Target minimum direct gap of NaTi2BiO6 (P4mm) and the corresponding biaxial strain in the (001) plane

For NaTi2BiO6 (P4mm), the biaxial strain in the (001) plane that brings the minimum direct gap to 2.224 eV within 0.006 eV was sought through calculations with LDA in VASP. Runs are restricted to the settings 0, +0.5, +1 and +1.5 %.

The calculation at +1 %, the first of the series, gave 2.264 eV. As the value was too high and the direction of change was not yet known, a second run was made at +0.5 %. It gave 2.314 eV.

By a linear estimate, the target is reached at about +1.40 %. The run at the nearest setting, +1.5 %, yielded 2.222 eV. This lies within the tolerance, and the search was ended after three runs.